This search covers 10 silver-doped crystals. The target is a change in volume per atom of 2.26 %, within 0.10 %, and each candidate gets its own SevenNet-0 run in SevenNet.

Earlier calculations give the distance to the site's neighbours of each candidate. They are listed below.

```
candidate  crystal structure                                                             defect  mean distance to neighbours (Å)
GeFe2O4               spinel                                         Ag-doped, cell of 28 atoms                           2.2151
PdPb2                 I4/mcm                                         Ag-doped, cell of 24 atoms                           3.0636
Zr3Ti2Si3           P6_3/mcm                                         Ag-doped, cell of 32 atoms                           2.8220
Zn2SiO4                I-42d                                         Ag-doped, cell of 28 atoms                           2.1992
Sr2TiSnO6               I4/m                                         Ag-doped, cell of 40 atoms                           2.8913
MgZnSe2                  R3m                                         Ag-doped, cell of 28 atoms                           2.6726
TiSiO4                  Cmmm                                         Ag-doped, cell of 24 atoms                           2.1280
PdPtSi          half-Heusler                                         Ag-doped, cell of 24 atoms                           2.5534
Mg2ZnO3                P-3m1                                         Ag-doped, cell of 24 atoms                           2.2873
HfRu                    Cmmm  Ag-doped, −2% biaxial strain in the (110) plane, cell of 32 atoms                           3.0231
```

In silver-doped crystals, a smaller change in volume per atom mostly goes with a larger distance to the site's neighbours, according to earlier results. This guides the search.

The search begins with Ag-doped GeFe2O4. The result is 3.34 %. The value is above the target. We move to a larger distance to the site's neighbours and try Ag-doped Mg2ZnO3 (2.2873 Å), which gives 2.20 %. This crystal is the one we were looking for.